We want the mean nearest-neighbour distance of Nb4CN3 (Pmm2) to be 2.1918 Å, give or take 0.0005 Å. The setting we change is the shear strain between [100] and [001]. Each run is a PET-MAD-S 1.6 calculation in UPET. Pick from 0, +1.12, +2.25 and +3.38 %. Those are the only settings we can run.

We start at +1.12 %. The result is 2.1957 Å. That is too high. One run does not tell us which way to go, so we try a second setting, +2.25 %. It gives 2.1920 Å. The search ends here, after two runs, since this result meets the target within the tolerance.